**Setting the thickness of a hydrogen-capped film with (11-20) faces to match a wanted band gap for SiGe (wurtzite)**

This search looks for the thickness of a hydrogen-capped film with (11-20) faces that brings the band gap of SiGe (wurtzite) to 2.27 eV within 0.09 eV, using GPAW 26.7.0 with HSE06@PBE. The structures used here were relaxed beforehand with r2SCAN. The settings available for a run are 3.9, 5.9, 7.8 and 9.8 Å, and nothing in between.

At 3.9 Å, the first calculation comes out at 3.75 eV.

With the first run at the end of the range already too high, every remaining candidate lies on one side. The workflow picks 7.8 Å and obtains 2.33 eV.

Since the value is within the tolerance, the workflow stops at this point.